# Search over pressure for a set lattice parameter c of Mg3ZnO4 (P4/mmm)

The lattice parameter c of Mg3ZnO4 (P4/mmm) should come to 8.3406 Å (tolerance 0.0100 Å). The pressure is varied, and each setting is calculated with MACE-MPA-0+D3(BJ) in MACE. The available settings are 0, 2.5, 5 and 10 GPa, and no others can be run.

At 2.5 GPa the result is 8.4248 Å. Current value too high. As pressure usually shortens the lattice parameters, 10 GPa is the setting to try now. It gives 8.3125 Å.

Since the target falls between 2.5 GPa and 10 GPa, the next run is at 5 GPa, between them: 8.3850 Å. Search ends without a match. 5 GPa and 10 GPa are adjacent settings, and 8.3406 Å falls between their results. Neither is within the tolerance. The nearer one is 10 GPa, with 8.3125 Å. Linear interpolation puts the target at about 8.1 GPa.